Which of the crystals that contain oxygen has the wanted volume per atom

The aim is to find, among 13 crystals that contain oxygen, one with a volume per atom of 11.29 Å³, within 0.20 Å³. Candidates are calculated one at a time with PBE+U in VASP.

Each candidate's mean atomic mass is known beforehand and shown in the table below.

| candidate | mean atomic mass (u) |
|---|---|
| CsCoAsO4 (Pna2_1) | 47.25 |
| Mn4Sn2O9F2 (C2/m) | 37.60 |
| VCoCuO4 (Cmcm) | 33.92 |
| Gd2NiPtO6 (P2_1/c) | 66.43 |
| Ba3Mn2O6 (R-3c) | 56.17 |
| Sr2NiSi2O7 (P-42_1m) | 33.51 |
| Mn2MoO6 (P4_2/mnm) | 33.54 |
| Li3CdFe4O8 (C2/m) | 30.29 |
| Sr3CrRuO7 (Amm2) | 43.99 |
| ZnCr4CuO8 (F-43m) | 33.21 |
| Ca2FeOsO6 (P2_1/c) | 42.22 |
| Sr2NbNiO6 (Fm-3m) | 42.28 |
| Ga7NiBi4O18 (P2) | 55.69 |

For crystals that contain oxygen, earlier results indicate that the volume per atom is mostly larger where the mean atomic mass is higher, which informs the choice of candidate.

1. The first candidate is Ba3Mn2O6, with a volume per atom of 15.55 Å³.
2. Since the result is too high, Mn4Sn2O9F2 is chosen for its lower mean atomic mass (37.60 u). It gives 11.88 Å³.
3. Drawing a straight line through the last two results points to a mean atomic mass of about 34.61 u. VCoCuO4, with 33.92 u, is nearest among those left and gives 11.40 Å³.

This is within the tolerance of the target, so this crystal is the one sought.